Here is how I searched 10 crystals of space group Pmmm that contain oxygen for a minimum direct gap of 4.09 eV, to within 0.05 eV. Each candidate was calculated separately with LAK in VASP. The atomic positions and cells were taken from a prior r2SCAN relaxation.

These are the candidates, each with its known mean atomic mass:

| candidate | mean atomic mass (u) |
|---|---|
| BaSrTiSnO6 | 48.75 |
| HfSn3O8 | 55.22 |
| BaSrZrTiO6 | 46.00 |
| Zr2SiSnO8 | 38.10 |
| ZrHf3O8 | 62.89 |
| BaSrHfTiO6 | 54.73 |
| Hf2SiSnO8 | 52.65 |
| Zr3SiO8 | 35.81 |
| HfTi3O8 | 37.51 |
| SiGe2SnO8 | 35.00 |

I chose with one rule in mind: for crystals of space group Pmmm that contain oxygen, earlier results show the mean atomic mass and the minimum direct gap mostly rise together, so a higher mean atomic mass points to a larger minimum direct gap.

1. First up was SiGe2SnO8, at 2.78 eV.
2. Too low. Next I took HfSn3O8, whose mean atomic mass is higher (55.22 u), and got 2.63 eV.
3. The result for HfSn3O8 moved away from the target, against the rule of thumb, so the mean atomic mass clearly isn't all that counts. I carried on with the search. As the last result was too low, the search moved to a higher mean atomic mass and took ZrHf3O8 (62.89 u), giving 4.12 eV.

So this is the crystal I was looking for, and I stopped after three runs.